Identification of a crystal with a prescribed Young's modulus among crystals of space group P3m1 that contain nitrogen

Which of 16 crystals of space group P3m1 that contain nitrogen has a Young's modulus of 315.94 GPa, within 10.00 GPa, is examined here with SevenNet-l3i5 in SevenNet, the Young's modulus being calculated for one candidate at a time.

Earlier calculations provide the volume per atom for each candidate, as summarized below.

| candidate | volume per atom (Å³) |
|---|---|
| ZrHfAlN3 | 10.91 |
| Ta2VCN2 | 10.38 |
| NbMoN | 13.05 |
| Al2Ga4P3N3 | 15.79 |
| TiMoN | 12.05 |
| NbVCN | 10.18 |
| Nb3VCN3 | 10.69 |
| ZrHfTaN3 | 11.55 |
| HfTi2CN2 | 10.61 |
| Al3AsPN | 17.94 |
| Ti2NbMoN4 | 10.51 |
| CrW7N8 | 10.04 |
| TaNbVN3 | 10.11 |
| Y2Sc3InN6 | 12.87 |
| MgGeN2 | 12.31 |
| Ti2Nb3WN6 | 10.48 |

For crystals of space group P3m1 that contain nitrogen, it is known from earlier results that the Young's modulus is mostly lower where the volume per atom is larger. This relation served as a guide in the search.

The first crystal examined is ZrHfAlN3, and its Young's modulus is 276.49 GPa.

To raise the result, a crystal with a smaller volume per atom is selected: CrW7N8 (10.04 Å³). Its calculation yields 314.53 GPa.

The target of 315.94 GPa is reached within the tolerance, and the search was completed after two runs with this crystal.